**Selection from crystals that contain rhodium by quasiparticle mass enhancement**

To identify which of 17 crystals that contain rhodium reaches a quasiparticle mass enhancement of 1.92 within 0.02, the quasiparticle mass enhancement is calculated candidate by candidate with PBEsol+DMFT as implemented in w2dynamics. The geometries used here had been obtained beforehand by relaxation with r2SCAN. The calculations assume a paramagnet at 600 K. For each candidate, the maximum instantaneous d-shell moment obtained in earlier calculations is given in the table below.

```json
[
  {"candidate": "Li2GaRh", "structure": "F-43m", "max. instantaneous moment of a d shell (μB)": 1.09},
  {"candidate": "In3Rh2", "structure": "P-3m1", "max. instantaneous moment of a d shell (μB)": 1.13},
  {"candidate": "Al3Rh", "structure": "P6_3/mmc", "max. instantaneous moment of a d shell (μB)": 1.11},
  {"candidate": "Al3NiRh2", "structure": "P-3m1", "max. instantaneous moment of a d shell (μB)": 1.10},
  {"candidate": "Pt2Rh", "structure": "I4/mmm", "max. instantaneous moment of a d shell (μB)": 1.30},
  {"candidate": "AlRh", "structure": "CsCl type", "max. instantaneous moment of a d shell (μB)": 1.12},
  {"candidate": "Al3RhRu2", "structure": "Cmmm", "max. instantaneous moment of a d shell (μB)": 1.38},
  {"candidate": "In6Rh", "structure": "P4/mmm", "max. instantaneous moment of a d shell (μB)": 1.12},
  {"candidate": "GaRh", "structure": "CsCl type", "max. instantaneous moment of a d shell (μB)": 1.17},
  {"candidate": "Ni2Rh7", "structure": "P-31m", "max. instantaneous moment of a d shell (μB)": 1.31},
  {"candidate": "Pt3Rh", "structure": "Cu3Au type", "max. instantaneous moment of a d shell (μB)": 1.30},
  {"candidate": "VRh", "structure": "CsCl type", "max. instantaneous moment of a d shell (μB)": 2.16},
  {"candidate": "Pt3Rh", "structure": "P4/mmm", "max. instantaneous moment of a d shell (μB)": 1.29},
  {"candidate": "AuRh3", "structure": "Cu3Au type", "max. instantaneous moment of a d shell (μB)": 1.31},
  {"candidate": "PtRh", "structure": "P4/nmm", "max. instantaneous moment of a d shell (μB)": 1.31},
  {"candidate": "AlGaRh2", "structure": "R-3m", "max. instantaneous moment of a d shell (μB)": 1.16},
  {"candidate": "NbRh3", "structure": "Cu3Au type", "max. instantaneous moment of a d shell (μB)": 1.70}
]
```

Earlier results indicate that, within crystals that contain rhodium, the quasiparticle mass enhancement mostly rises with the maximum instantaneous d-shell moment: those with a larger maximum instantaneous d-shell moment have a larger quasiparticle mass enhancement. The search was directed on this basis.

1. A value of 1.33 is found for the first candidate, AuRh3.
2. The result lies below the target. Accordingly, VRh, whose maximum instantaneous d-shell moment of 2.16 μB is larger, is calculated next and gives 1.91.

This crystal is therefore the one that was sought, and the search was concluded after two runs.